### Pressure and the volume per atom of Pd (fcc)

We seek the pressure at which Pd (fcc) has a volume per atom of 14.14 Å³, within 0.03 Å³. The answer comes from PBEsol calculations in Quantum ESPRESSO 7.5. Only the settings 0, 2, 4, 6 and 8 GPa are available for runs.

A first run at 0 GPa gives 14.63 Å³. The value so far is too high. It is known that pressure lowers the volume per atom. The next run therefore used 2 GPa and gave 14.49 Å³. The last step went the right way but not far enough. So the next run is at 4 GPa, further on. It gives 14.36 Å³. The last two runs define a straight line. It meets the target near 7.4 GPa. The nearest setting we can use is 8 GPa, which gives 14.12 Å³. This is close enough to the target of 14.14 Å³. The search stops here.